The question is which of 9 crystals of space group Pmma has a maximum zone-centre phonon frequency without LO shift of 957.0 cm⁻¹, within 10.0 cm⁻¹. The maximum zone-centre phonon frequency without LO shift is calculated for one candidate at a time with PBEsol in GPAW.

For each candidate we already have the mean nearest-neighbour distance from earlier calculations:

| candidate | mean nearest-neighbour distance (Å) |
|---|---|
| AgMo | 2.6644 |
| MgPb | 3.1961 |
| SnPb | 2.8790 |
| CoPt | 2.5858 |
| HfWO5 | 1.9150 |
| PtRe | 2.6882 |
| SiSn | 2.5454 |
| SiGe | 2.3881 |
| TiCu | 2.6119 |

Earlier results for crystals of space group Pmma suggest that a larger mean nearest-neighbour distance usually goes with a lower maximum zone-centre phonon frequency without LO shift, and we use that to guide the choice.

First up is CoPt, and its maximum zone-centre phonon frequency without LO shift is 241.6 cm⁻¹.

The value is below the target. A crystal with a smaller mean nearest-neighbour distance is needed, so I took HfWO5 (mean nearest-neighbour distance of 1.9150 Å), and it gives 962.3 cm⁻¹.

So this is the one, and the search ends after two runs.